A search is made among 13 crystals that contain antimony for a maximum atomic spin moment of 4.2 μB, within 0.2 μB. One candidate at a time is calculated, with PBE+U in VASP.

Earlier calculations give the following values of volume per atom for the candidates.

| candidate | volume per atom (Å³) |
|---|---|
| Cr2FeSbO6 (R3) | 11.41 |
| Fe2PbSb3O8 (Ama2) | 16.45 |
| BaMn2Sb2O8 (R-3) | 15.57 |
| Eu2Mn2Zn3Sb (Cmcm) | 22.26 |
| VTlSbO4 (P4_322) | 16.35 |
| V2Ag3SbO6 (C2/m) | 14.85 |
| Li3Co4SbO8 (C2/m) | 9.85 |
| SrMn2Sb2O8 (R-3) | 14.60 |
| Na3Ni2SbO6 (C2/m) | 11.23 |
| EuFe4Sb12 (Im-3) | 22.97 |
| GaNi2SbO6 (R3) | 10.67 |
| GdCoSb (Pnma) | 20.74 |
| ScV2SbO6 (R3) | 11.90 |

Earlier results for crystals that contain antimony show that those with a larger volume per atom mostly have a larger maximum atomic spin moment. This was used to guide the choice.

First candidate: EuFe4Sb12. Result: 6.8 μB. Too high. Next comes Fe2PbSb3O8, whose volume per atom is smaller (16.45 Å³). Result: 4.3 μB. This crystal is the one sought, and the search ends.